The question was which of 13 crystals that contain arsenic had a minimum direct gap of 1.78 eV, within 0.09 eV. We calculated the minimum direct gap one candidate at a time, with GLLB-SC in GPAW 26.7.0. We did not relax the structures here. That had been done earlier with PBEsol. Each candidate came with a known mean atomic mass, shown below.

| candidate | structure | mean atomic mass (u) |
|---|---|---|
| Al2GaAs2P | Imm2 | 50.75 |
| SrZnCdAs2 | P3m1 | 83.05 |
| Al2Ga3AsP4 | Cm | 46.20 |
| AlGa3AsP3 | Cm | 50.50 |
| AlGaAsP | Pmm2 | 50.65 |
| AlInAsP | R3m | 61.92 |
| Na6AsPSe4S4 | P1 | 43.00 |
| Zn3As2S2Cl8 | C2/m | 46.25 |
| Ga5SbAs4 | Cm | 77.01 |
| RuAs2 | Pnnm | 83.64 |
| AlGa3In2As6 | P31m | 76.28 |
| BaZnAsF | P4/nmm | 74.16 |
| Al3GaAs2P2 | Pm | 45.31 |

The choice followed earlier results for crystals that contain arsenic. In these, the minimum direct gap was mostly smaller where the mean atomic mass was higher. We started with AlGa3AsP3. It gave 2.54 eV. This was too high. We picked AlInAsP, with a higher mean atomic mass of 61.92 u. The result was 1.73 eV. That was within the tolerance, so this crystal was the one sought. No more crystals were tried.